**Picking a crystal with a set surface energy from films that contain carbon**

The question is which of 10 films that contain carbon has a surface energy of 3.46 J/m², within 0.09 J/m². The surface energy is calculated with SevenNet-0 in SevenNet 0.13.0, one candidate at a time. Based on earlier calculations, the candidates have the following mean nearest-neighbour distance:

| candidate | crystal structure | film | mean nearest-neighbour distance (Å) |
|---|---|---|---|
| CaCN2(11-20) | R-3m | 3.7 Å | 1.4992 |
| W2C(001) | Pbcn | 10.4 Å | 2.0863 |
| Ti5CN4(010) | Immm | 8.5 Å | 2.0609 |
| ZrNbC2(11-20) | R-3m | 6.4 Å | 2.1537 |
| Si3PbC4(11-20) | P3m1 | 4.9 Å | 1.8474 |
| TiTaCN(11-20) | R3m | 6.1 Å | 2.0349 |
| Hf2TiC3(001) | Immm | 4.8 Å | 2.2085 |
| TaVC2(110) | P4/mmm | 10.9 Å | 2.1051 |
| HfTa2C3(10-10) | P-3m1 | 5.5 Å | 2.0819 |
| TiMoC2(11-20) | R-3m | 6.1 Å | 2.0701 |

Earlier results for films that contain carbon show that those with a larger mean nearest-neighbour distance mostly have a higher surface energy, which helps guide the choice. A first run on Si3PbC4(11-20) yields 1.23 J/m². Too low. Moving to a larger mean nearest-neighbour distance, the next candidate is Hf2TiC3(001) at 2.2085 Å, giving 3.50 J/m². With that, the search is over, since this crystal meets the target within tolerance.